Among 12 crystals of space group Fm-3m that contain oxygen, we want one whose shear modulus is 59 GPa, within 2 GPa. The shear modulus is calculated for each candidate in turn, with PBEsol in the unnamed plane-wave code.

The formation energy for each candidate is already known from earlier calculations:

```
candidate  formation energy (eV/atom)
Ba2TlRuO6                     −1.7393
Ba2TiTaO6                     −3.1578
Ca2GaOsO6                     −2.0191
Sr2ScRuO6                     −2.5577
Sr2TiRuO6                     −2.5894
SrCaZr2O6                     −3.2537
BaSrZr2O6                     −3.3492
Sc6Al2O                       −0.9508
BaSrGe2O6                     −2.2640
Ba2TiMoO6                     −2.8749
KBaTa2O6                      −2.9004
Sc6Ga2O                       −1.0311
```

Earlier results for crystals of space group Fm-3m that contain oxygen show that a higher formation energy mostly goes with a lower shear modulus. We use that to guide the choice.

1. First up is Ba2TiTaO6, with a shear modulus of 107 GPa.
2. The result is above target, so a higher formation energy is called for. Ba2TlRuO6 has −1.7393 eV/atom and comes out at 59 GPa.

The search is done, since this crystal is the match. Total: two runs.